The task was to set the strain along [11-20] under uniaxial stress so that Al3SbPN (P3m1) had a volume per atom of 19.40 Å³, within 0.01 Å³. Calculations with MACE-MPA-0 in MACE answered it. Runs were possible only at -1.5, 0, +1.5 and +3 %.

The first run was at 0 %. It gave 19.23 Å³. So far the result was too low. It is known that stretching a crystal usually gives it more volume. That pointed to +3 % as the next setting. The run gave 19.40 Å³. This was within the tolerance. The search stopped.